## Dependence of the formation energy of TaNbN2 (P-6) on share of Nb replaced by Cr

At what share of Nb replaced by Cr does the formation energy of TaNbN2 (P-6) reach −1.10 eV/atom within 0.02 eV/atom? Runs with PBEsol in VASP settle this. Calculations are available only at 0, 33.3, 66.7 and 100 %, so the answer must be chosen from these settings.

The search begins at 66.7 % with a value of −1.03 eV/atom. With the value above the target and no slope available from one run, a second run is made at 0 %, giving −1.37 eV/atom. With the target bracketed by the runs at 0 % and 66.7 %, the next run at 33.3 % yields −1.15 eV/atom. No available setting meets the target. The results for 33.3 % and 66.7 %, which are neighbouring settings, bracket −1.10 eV/atom, but neither lies within the tolerance. The closer is 33.3 %, with −1.15 eV/atom, and a straight line between the two results reaches −1.10 eV/atom at about 47 %.